A crystal with the wanted maximum zone-centre phonon frequency without LO shift among crystals of space group Imm2

Goal: find a crystal among 11 crystals of space group Imm2 with a maximum zone-centre phonon frequency without LO shift of 744 cm⁻¹ ± 7 cm⁻¹. Each candidate gets its own PET-OMAD-S run in UPET 0.3.1.

For each candidate, the bulk modulus from earlier calculations is as follows.

```
candidate   bulk modulus (GPa)
In5SbAs4                 49.77
HfMoAs2                 159.09
In7Sb3As3P               47.90
Ti2WCN2                 281.54
AlGa2As2P                69.89
Ge4Sn2Pb3C               50.29
Al5SbAs4                 62.88
Hg5Te4S                  42.03
Al3SbAsP                 65.36
Si3Ge3Sn4                56.68
Ga5SbAs4                 59.91
```

Past results on crystals of space group Imm2 point one way. A higher bulk modulus usually comes with a higher maximum zone-centre phonon frequency without LO shift, and that helps decide what to try. Candidate 1 is Hg5Te4S, with a maximum zone-centre phonon frequency without LO shift of 238 cm⁻¹. That's too low, so next is a crystal with a higher bulk modulus: Ti2WCN2, at 281.54 GPa. It gives 740 cm⁻¹. That is the one. Finished after two runs.